### Finding the share of Ni replaced by Co that sets the maximum zone-centre vibration frequency of FeNi6Pt (Fm-3m)

For FeNi6Pt (Fm-3m), the share of Ni replaced by Co is changed until the maximum zone-centre vibration frequency is 277 cm⁻¹, within 1 cm⁻¹. All runs are done with PET-OMat-S in UPET. Only the values 16.7, 50, 83.3 and 100 % can be sampled in the calculations.

The starting point is 16.7 %. It gives 283 cm⁻¹.

Run one used the outermost setting, and the value came out too high. The remaining settings are all on one side. The search moved to 83.3 %. This run gave 273 cm⁻¹.

A straight line through the last two runs reaches the target at about 57 %. The nearest available setting is 50 %, which gives 277 cm⁻¹.

This value is close enough to the target. The search is complete after three runs.

The runs are collected in the table that follows, in the order they were carried out.

| share replaced (%) | max. vibration at Γ (cm⁻¹) |
|---|---|
| 16.7 | 283 |
| 83.3 | 273 |
| 50 | 277 |